The question is which biaxial strain in the (001) plane gives Ga2PN (P4/mmm) a density of states near the Fermi level of 0.451 states/eV per atom, within 0.005 states/eV per atom. It is answered by calculations with PBEsol, carried out in the unnamed code. Calculations are available only at the following settings: -2.4, -1.2, 0, +1.2 and +2.4 %.

A first calculation at 0 % gives 0.422 states/eV per atom. This is too low, and one run does not show which way to move, so a second run is made at -1.2 %. It gives 0.400 states/eV per atom. A linear estimate based on the last two runs gives about +1.6 %. Taking the nearest available setting, +1.2 %, the result is 0.452 states/eV per atom. This value is acceptable, being within the tolerance, and the search concludes with three runs in all.